The task was to find the pressure at which the band gap of NaI (rock salt) reached 3.51 eV, within 0.01 eV. This was determined with LDA calculations in FLEUR MaX-R8.1. All calculations used structures previously relaxed at the r2SCAN level. No runs could be made outside the settings 0, 0.5, 1 and 1.5 GPa.

A first calculation at 0 GPa returned 3.36 eV. The search started from an end setting, where the value was found to be too low. This left settings on one side only. 0.5 GPa followed and yielded 3.43 eV. The last two runs, joined by a straight line, indicated about 1.07 GPa. At 1 GPa, the closest available, the result was 3.50 eV. The tolerance was met, and the search ended here.